This section searches 13 crystals that contain molybdenum for a crystal with a formation energy of -0.77 eV/atom, allowing a deviation of 0.03 eV/atom. Calculations with rev-vdW-DF2 in VASP 6.6.1 are carried out for one candidate after another. The table below lists the mean nearest-neighbour distance of each candidate, taken from earlier calculations.

\begin{tabular}{lr}
\hline
candidate & mean nearest-neighbour distance (Å) \\
\hline
ReMoS4 (Pm) & 2.396 \\
VMoSe3S (P3m1) & 2.471 \\
MoSnTe4 (P-6m2) & 2.912 \\
MoO3 (Cmcm) & 1.802 \\
Nb3MoSe8 (Pmm2) & 2.582 \\
MoS2 (P6\_3/mmc) & 2.409 \\
NbReWMoS8 (Pmm2) & 2.411 \\
PtMoSe4 (C2/m) & 2.546 \\
ReMoTeSe3 (P3m1) & 2.567 \\
ReMo3Te4Se4 (Pm) & 2.602 \\
Mo4TeSe7 (Cm) & 2.555 \\
MoSn2Se3S3 (Cm) & 2.532 \\
W2Mo2Te7S (Pm) & 2.652 \\
\hline
\end{tabular}

Earlier results for crystals that contain molybdenum show that those with a larger mean nearest-neighbour distance mostly have a higher formation energy. This guides the choice of candidates.

1. The first candidate is MoS2, whose formation energy comes out as -1.04 eV/atom.
2. The value falls short of the target. The next choice is PtMoSe4, which has a larger mean nearest-neighbour distance of 2.546 Å, and the calculation gives -0.27 eV/atom.
3. A straight line fitted to the previous two results reaches the target at a mean nearest-neighbour distance of about 2.457 Å. Of those not yet calculated, VMoSe3S (2.471 Å) comes nearest and yields -0.78 eV/atom.

This crystal meets the target of -0.77 eV/atom within the tolerance, and the search ends after three runs.